For Nb3SnS8 (single layer), which share of S replaced by Se gives a work function of 5.444 eV, within 0.020 eV? I find out by running PBEsol calculations in VASP. I can only run the calculations at 0, 25, 62.5, 75 and 100 %, so the answer must be picked from these settings.

I begin with 25 %, which yields 5.330 eV. This is too low, and one run does not tell me which way to go. So I make a second run at 0 %, which gives 5.434 eV. At 0 % I get 5.434 eV, which meets the target of 5.444 eV. The search took two runs.